## Reaching a chosen longitudinal speed of sound in BN (zinc blende) by adjusting the biaxial strain in the (001) plane

At which biaxial strain in the (001) plane does BN (zinc blende) attain a longitudinal speed of sound of 16.8 km/s, within 0.1 km/s? PBEsol calculations in Quantum ESPRESSO 7.5 address this. We considered exclusively the values -4.5, -3, -1.5 and 0 %.

At 0 %, the initial calculation yields 16.0 km/s.
Starting from the outermost setting produced a result that was too low. This leaves one side of the range, and -1.5 % is tried next, giving 16.3 km/s.
Linear estimation from the last two points suggests about -4.0 %, so -4.5 % is run next, yielding 16.9 km/s.
Since this matches the target of 16.8 km/s within the tolerance, no further runs are needed.